The question here is at which biaxial strain in the (110) plane the volume per atom of ZrC (rock salt) reaches 13.428 Å³, within 0.030 Å³. I answered it with PET-MAD-S 1.6 calculations in UPET. Keep in mind that we can run it at 0, +0.8, +1.6 and +2.4 %, and at no other setting.

The first setting tried was +0.8 %, and it gave 13.330 Å³. The value so far is too low. Since stretching a crystal usually gives it more volume, the next setting belongs on the side that corrects this, so I tried +1.6 %, which gives 13.487 Å³. +0.8 % and +1.6 % are neighbouring settings, and the target of 13.428 Å³ lies between their results, but neither comes within the tolerance. The closer of the two is +1.6 %, at 13.487 Å³. A straight line between the two results would reach 13.428 Å³ at about +1.30 %.